### Screening crystals of space group R3 for a particular formation energy

Calculations with LDA in SIESTA 5.4.2 are used to identify which of 12 crystals of space group R3 reaches a formation energy of −1.9645 eV/atom, within 0.1000 eV/atom. The candidates are treated one at a time. For each candidate, the mean nearest-neighbour distance is already known from previous calculations:

| candidate | mean nearest-neighbour distance (Å) |
|---|---|
| GaIn6Sb7 | 2.75 |
| ScAlIn2O6 | 1.97 |
| Y2ScAlO6 | 2.00 |
| ScIn3O6 | 2.09 |
| Sc2GaInO6 | 2.00 |
| YIn3O6 | 2.13 |
| GaIn6As7 | 2.56 |
| NaNb2AgO6 | 2.00 |
| LiNb2AgO6 | 1.96 |
| ZnGeSn2O6 | 2.07 |
| Hg6TeSe5 | 2.64 |
| InBN2 | 1.63 |

In crystals of space group R3, as earlier calculations show, a larger mean nearest-neighbour distance mostly coincides with a higher formation energy. The search takes this tendency as its guide. The search starts with ScAlIn2O6, which gives −2.8751 eV/atom. With the value below the target, YIn3O6 is chosen for its larger mean nearest-neighbour distance of 2.13 Å. Its result is −2.4217 eV/atom. The result falls short of the target, and the search turns to a larger mean nearest-neighbour distance. The choice is Hg6TeSe5, at 2.64 Å, which yields −0.2024 eV/atom. The last result lies above the target, which points to a crystal with a smaller mean nearest-neighbour distance. GaIn6As7, at 2.56 Å, produces −0.2415 eV/atom. The results gathered so far, read alongside the guiding rule, place the mean nearest-neighbour distance of the sought crystal somewhere between 2.13 Å and 2.56 Å. No untested candidate sits within those bounds, and so the search ends here. The closest value came from YIn3O6, with −2.4217 eV/atom.